At which thickness of a film with (001) faces does the density of states near the Fermi level of Hf3C2N (Immm) reach 0.355 states/eV per atom, within 0.020 states/eV per atom? Calculations with PBEsol in Quantum ESPRESSO answer this question. Only the following settings are available for the runs: 4.8, 9.7, 14.5 and 19.4 Å.

A first run at 19.4 Å results in 0.255 states/eV per atom.

A value that is too low, from a first run at an extreme setting, leaves settings on one side only. Next in line was 14.5 Å, which gave 0.353 states/eV per atom.

Since the result falls within the tolerance of the target, the search ends.